### A target minimum direct gap among crystals of space group R32

Using PBEsol in Quantum ESPRESSO, we calculate the minimum direct gap of 13 crystals of space group R32 one at a time until one reaches 2.221 eV, within 0.080 eV.

For reference, the table lists the formation energy of each candidate, taken from earlier calculations.

<table>
<tr><th>candidate</th><th>formation energy (eV/atom)</th></tr>
<tr><td>SrSc2TiO6</td><td>-3.175</td></tr>
<tr><td>KTa2AgO6</td><td>-2.381</td></tr>
<tr><td>La2ZrPbO6</td><td>-2.701</td></tr>
<tr><td>AlInO3</td><td>-2.302</td></tr>
<tr><td>CaTiAl2O6</td><td>-2.972</td></tr>
<tr><td>SrZrAl2O6</td><td>-3.108</td></tr>
<tr><td>MgSiO3</td><td>-2.733</td></tr>
<tr><td>CaZrAl2O6</td><td>-3.163</td></tr>
<tr><td>LaYAl2Se6</td><td>-1.251</td></tr>
<tr><td>KLiTa2O6</td><td>-2.709</td></tr>
<tr><td>Y2ZrPbO6</td><td>-2.848</td></tr>
<tr><td>BaZrAl2O6</td><td>-2.973</td></tr>
<tr><td>MgSnO3</td><td>-2.126</td></tr>
</table>

Since earlier results for crystals of space group R32 show that a higher formation energy mostly comes with a smaller minimum direct gap, we choose the next candidate with this in mind. Y2ZrPbO6 is calculated first, and its minimum direct gap is 1.942 eV. The value is too low. A lower formation energy should help, so we take CaTiAl2O6, whose formation energy is -2.972 eV/atom, and obtain 2.260 eV. The search is thus finished after two runs, since this crystal is the one we set out to find.